### Step by step: setting the in-plane stress of Ta9Co2S6 (P-62m) with the biaxial strain in the (0001) plane

At which biaxial strain in the (0001) plane does the in-plane stress of Ta9Co2S6 (P-62m) reach 1.254 GPa? We allow a tolerance of 0.100 GPa and find the answer with SevenNet-0 calculations in SevenNet. It helps to know from the start that runs are possible only at -1.5, -0.75, +0.75 and +1.5 % and at no setting in between.

The search starts at -0.75 %, where the result is -0.528 GPa. The value so far is too low. We know that more stretching needs more tensile stress, so the next setting should lie on the side this points to. We try +1.5 %, which gives 1.221 GPa. We have reached 1.254 GPa within the tolerance, and the search ends here.